Which biaxial strain in the (0001) plane gives HfSiC2 (R3m) the wanted volume per atom

The question is at which biaxial strain in the (0001) plane the volume per atom of HfSiC2 (R3m) reaches 12.7 Å³, within 0.1 Å³. I answered it with r2SCAN calculations in VASP. Settings other than -2.4, -1.2, 0, +1.2 and +2.4 % cannot be run.

At −1.2 %, the first run gives 12.9 Å³.
The value so far is too high. Since stretching a crystal usually gives it more volume, the next run was −2.4 %, which gave 12.6 Å³.
This lies within the tolerance of the target, which ends the search.
By interpolation, the exact target of 12.7 Å³ lies at about −2.00 %.